For ZrHfSn2S8 (Pm), the task is to find the biaxial strain in the (001) plane at which the band gap equals 1.085 eV to within 0.007 eV. The runs below are r2SCAN+D3(BJ) calculations done in the unnamed plane-wave code. Before these calculations, the structures had been relaxed with another method, PBE+D3(BJ). Keep in mind that the settings are fixed in advance. Only -2, -1, 0, +1 and +2 % can be used.

As a starting point, we take +1 %. The result is 1.178 eV. The result lies too high. One point alone does not show the trend, so we add a run at +2 %, which yields 1.217 eV. Following a straight line through the last two points, the target should lie near −1.4 %. So the next run is at −1 %, the closest setting, and gives 1.103 eV.

The direction is right and the step too small. The next run, at −2 %, gives 1.082 eV. That is close enough to 1.085 eV, and no further runs are needed. An interpolation between the runs places the exact value of 1.085 eV near −1.86 %.